### Searching films that contain scandium for a target ionisation energy

Which of 12 films that contain scandium has an ionisation energy of 3.93 eV, within 0.10 eV? Ionisation energy is calculated one candidate at a time with PBEsol in Quantum ESPRESSO. Earlier calculations give the band gap of each candidate:

<table>
<tr><th>candidate</th><th>crystal structure</th><th>film</th><th>band gap (eV)</th></tr>
<tr><td>CuScO2(10-10)</td><td>R-3m</td><td>5.5 Å</td><td>0.9</td></tr>
<tr><td>Sc2CO(11-20)</td><td>P-6m2</td><td>5.7 Å</td><td>0.3</td></tr>
<tr><td>Sc2SnO5(001)</td><td>Cmcm</td><td>5.2 Å</td><td>2.9</td></tr>
<tr><td>Y2ScAlN4(010)</td><td>C2/m</td><td>4.9 Å</td><td>0.6</td></tr>
<tr><td>Sc2GaN3(110)</td><td>I4/mmm</td><td>6.6 Å</td><td>1.3</td></tr>
<tr><td>Sr2ScVO6(100)</td><td>I4/m</td><td>11.1 Å</td><td>1.7</td></tr>
<tr><td>ScPdSb(110)</td><td>half-Heusler</td><td>4.4 Å</td><td>0.5</td></tr>
<tr><td>Sc2AlIn2N5(010)</td><td>Imm2</td><td>6.8 Å</td><td>1.0</td></tr>
<tr><td>ScAlSi2O7(001)</td><td>–</td><td>9 Å, Sc at the surface</td><td>2.3</td></tr>
<tr><td>ScZnAlO4(11-20)</td><td>R3m</td><td>8.0 Å</td><td>3.1</td></tr>
<tr><td>ScAlN2(101)</td><td>I4_1/amd</td><td>7.7 Å</td><td>1.3</td></tr>
<tr><td>Sc2BiBrO4(101)</td><td>P4/mmm</td><td>10.8 Å</td><td>2.7</td></tr>
</table>

Earlier results for films that contain scandium show that those with a larger band gap mostly have a higher ionisation energy. This guides the choice.

Start with Sc2CO(11-20). Its ionisation energy is 2.96 eV. The result is too low, so Sc2GaN3(110) follows, its band gap larger at 1.3 eV. Result 3.94 eV. This is the crystal sought, found after two runs.